For AlGaIn6N8 (Pm), the question is which biaxial strain in the (001) plane yields a density of 6.53 g/cm³, within 0.01 g/cm³. The answer is sought through SevenNet-l3i5+D3(BJ) calculations performed with SevenNet 0.13.0. Calculations are available only at the following settings: -1.5, -1, -0.5 and 0 %.

At 0 %, the initial calculation yields 6.41 g/cm³. At this stage the result is too low. It is known that stretching a crystal usually lowers its density. The search therefore moves to -0.5 %, where the value is 6.45 g/cm³. The straight line through the previous two results meets the target at about -1.50 %. Taking the nearest available setting, -1.5 %, the value obtained is 6.53 g/cm³. The value is sufficiently close to the target of 6.53 g/cm³, and the search is complete after three runs.